Target for ThGa (Pnma): a uniaxial stress of -1.672 GPa, within 0.200 GPa. I vary the strain along [001] under uniaxial stress and calculate each setting with r2SCAN in the unnamed plane-wave code. I can only run the calculations at -1.5, -0.75, +0.75 and +1.5 %.

At +0.75 % the first run gives 0.878 GPa.

The value so far is too high. Since more stretching needs more tensile stress, I moved to -0.75 %, which gives -0.889 GPa.

A straight line through the last two runs reaches the target at about -1.41 %. The nearest available setting is -1.5 %, which gives -1.790 GPa.

That is within the tolerance, so I stop here after three runs.